### Searching crystals of four elements for a chosen formation energy

Which of 14 crystals of four elements has a formation energy of −0.189 eV/atom, within 0.040 eV/atom? We calculate the formation energy of one candidate at a time with PBE+D3(BJ) in GPAW.

Each candidate's volume per atom comes from earlier calculations and appears in the table below.

| candidate | structure | volume per atom (Å³) |
|---|---|---|
| ZnHgSbI | P3m1 | 33.3 |
| GeSnSe3S | Pm | 23.0 |
| In4TeSe2S | P3m1 | 29.5 |
| TiSn3Se3S5 | P3m1 | 22.6 |
| ZrPbPBr | Pmn2_1 | 24.6 |
| AlInPCl | R3m | 22.7 |
| Ti3SnN4Cl4 | Cmm2 | 17.3 |
| ZrMoPCl | Pmm2 | 16.8 |
| NbBi2SbCl2 | P3m1 | 24.3 |
| TiSn2Se2S4 | P-3m1 | 22.1 |
| TaVMo2O11 | R3m | 14.9 |
| ZrSn3Se3S5 | P1 | 23.5 |
| TiTaSnS6 | P3m1 | 19.7 |
| W3MoTe6S2 | Pm | 22.9 |

For crystals of four elements, earlier results link the two properties: where the volume per atom is larger, the formation energy is mostly higher too. That pattern steers the search.

The search starts with In4TeSe2S. Its formation energy is −0.442 eV/atom. The result falls short. The next candidate, ZnHgSbI, has a larger volume per atom of 33.3 Å³ and yields −0.183 eV/atom. That matches the target of −0.189 eV/atom, and the search ends after two runs.